Matching the lattice parameter b of Co3PtSi2Ge2 (Pm) to a target value through the pressure

Calculations with PET-MAD-S 1.6 in UPET 0.3.1 are used to find the pressure at which Co3PtSi2Ge2 (Pm) has a lattice parameter b of 3.306 Å, to within 0.004 Å. Calculations are available for 0, 3, 6 and 12 GPa only.

Starting at 0 GPa, a value of 3.355 Å is obtained. The result is too high, and pressure usually shortens the lattice parameters. The next setting is therefore 3 GPa, for which 3.329 Å is obtained. The target is estimated at about 5.7 GPa by a straight line through the last two points. A run at 6 GPa, the nearest available setting, gives 3.306 Å. This is within the tolerance, and the search is ended.